The following runs, performed with PET-MAD-S 1.6 in UPET, seek the pressure that brings the volume per atom of MgS (rock salt) to 16.708 Å³, with a tolerance of 0.100 Å³. Calculations are available only at the following settings: 0, 5, 10 and 15 GPa.

The search begins at 0 GPa, where the result is 17.649 Å³. So far the result is too high. It is known that pressure lowers the volume per atom. The search therefore moves to 5 GPa, which yields 16.707 Å³. The result is within the tolerance, so no further run is needed. In total, two runs were made. An interpolation between the calculated points places the exact value of 16.708 Å³ at roughly 4.99 GPa.